An effective hole mass of 1.03 mₑ, within 0.08 mₑ, is the target for a search among 9 crystals of space group I-4. Each candidate is calculated in turn with TASK in VASP. Before these calculations, the structures were relaxed with r2SCAN. The band gap of each candidate is known from earlier calculations and is listed below.

```
candidate,band gap (eV)
TlCu2BSe4,0.38
LuYV2O8,3.40
YV2InO8,2.89
Cd2SiGeP4,2.02
MgCdSi2P4,2.24
TiSnS4,1.62
HfSnS4,2.38
BaCaW2S8,1.90
YV2GaO8,2.68
```

For crystals of space group I-4, earlier results indicate that the effective hole mass is mostly larger where the band gap is larger. Candidates are chosen accordingly.

1. The search starts with YV2GaO8, which gives 1.94 mₑ.
2. A smaller band gap is sought because the last value is too high. The candidate BaCaW2S8 (1.90 eV) is taken and gives 1.50 mₑ.
3. With the result too high, TiSnS4 is calculated next, as its band gap of 1.62 eV is smaller. The value obtained is 1.05 mₑ.

This crystal is therefore the one sought, and the search ends after three runs.